We searched among 9 crystals of space group I-4m2 that contain tellurium for one with a minimum direct gap of 1.50 eV, within 0.07 eV, calculating the minimum direct gap of one candidate at a time with LDA in GPAW 26.7.0. We took the crystal structures as previously relaxed with PBEsol. The known mean atomic mass of each candidate is given below.

```
candidate  mean atomic mass (u)
KLiHgTe2                  100.4
Mg3Te2Se                   67.8
Cd3Te2Se                  111.9
Zn3Te2Se                   88.4
KLiCdTe2                   82.7
Mg3Te2S                    60.0
KLiZnTe2                   73.3
Cd3Te2S                   104.1
KLiMgTe2                   65.1
```

Among crystals of space group I-4m2 that contain tellurium, earlier results showed that the minimum direct gap was mostly smaller where the mean atomic mass was higher. The search followed this trend.

The first candidate was KLiCdTe2, whose minimum direct gap came out as 1.20 eV.

The last value fell short of the target, so KLiZnTe2, with its lower mean atomic mass of 73.3 u, was calculated next, giving 1.48 eV.

The value was close enough to 1.50 eV, and the search stopped with this crystal.